### Volume per atom of WMo (Cmmm) as a function of biaxial strain in the (100) plane

At which biaxial strain in the (100) plane does WMo (Cmmm) have a volume per atom of 16.16 Å³, within 0.02 Å³? To be answered by r2SCAN calculations in VASP 6.6.1. Runs are available only at 0, +0.8, +1.6 and +2.4 %.

First run at 0 % gives 15.84 Å³.

+0.8 % was chosen next because stretching a crystal usually gives it more volume and the value so far is too low. It gives 16.00 Å³.

Estimate by straight line: +1.60 %. Next run at +1.6 %: 16.16 Å³.

The result is close enough to 16.16 Å³. Search ends.

The runs so far are listed below in chronological order.

| strain (%) | volume per atom (Å³) |
|---|---|
| 0 | 15.84 |
| 0.8 | 16.00 |
| 1.6 | 16.16 |